Locating the biaxial strain in the (0001) plane at which Sc2Nb2CN3 (R-3m) attains a given density

To establish the biaxial strain in the (0001) plane that gives Sc2Nb2CN3 (R-3m) a density of 6.278 g/cm³ (tolerance 0.010 g/cm³), a series of PBEsol calculations was performed with Quantum ESPRESSO. Runs are available at -3, -2, -1 and 0 % and at no other settings.

The first calculation, at 0 %, gave 6.190 g/cm³.
The next setting, -1 %, was selected on physical grounds: the value so far was too low, and stretching a crystal usually lowers its density. This run gave 6.275 g/cm³.
With this value inside the tolerance, the search was concluded.